Sought is the pressure that brings the elastic constant C44 of AlRh (CsCl type) to 126 GPa, to within 1 GPa, as calculated with PBEsol in VASP. Only the following settings are available: 0, 1.5, 3 and 6 GPa.

To begin, 1.5 GPa is tried, giving 123 GPa.

The result lies below the target. To find the direction, a second run is made at 3 GPa: 126 GPa. This is within the tolerance, so the search ends here.